## Search for a target minimum direct gap among crystals of space group R3m

A crystal with a minimum direct gap of 1.0 eV within 0.1 eV is sought among 12 crystals of space group R3m. The calculations, performed one candidate at a time, employ PBEsol in VASP.

For every candidate, the mean atomic mass is available beforehand and is summarized in the table.

<table>
<tr><th>candidate</th><th>mean atomic mass (u)</th></tr>
<tr><td>Be3CdSe3S</td><td>51</td></tr>
<tr><td>ScH3C3O6</td><td>14</td></tr>
<tr><td>MgHg2PbTe4</td><td>143</td></tr>
<tr><td>AlIn3P4</td><td>62</td></tr>
<tr><td>ZnCd3Te3Se</td><td>108</td></tr>
<tr><td>Zn5TeSe2S2</td><td>68</td></tr>
<tr><td>ZnHg2PbS4</td><td>100</td></tr>
<tr><td>Zr2NiPtSn2</td><td>112</td></tr>
<tr><td>TiSiC2</td><td>25</td></tr>
<tr><td>Sn4Se3S5</td><td>73</td></tr>
<tr><td>Al7GaP8</td><td>32</td></tr>
<tr><td>MgCd3Se3S</td><td>79</td></tr>
</table>

Among crystals of space group R3m, previous calculations indicate that a higher mean atomic mass generally accompanies a smaller minimum direct gap, and the selection is made accordingly.

We begin with Al7GaP8, for which the minimum direct gap comes out as 2.1 eV. The value lies above the target. The next candidate, Sn4Se3S5, has a higher mean atomic mass of 73 u and gives 0.5 eV. A linear estimate places the target at a mean atomic mass of about 60 u. Among the candidates still available, AlIn3P4 (62 u) lies nearest and returns 1.0 eV. Accordingly, this is the crystal in question, and the search ends here.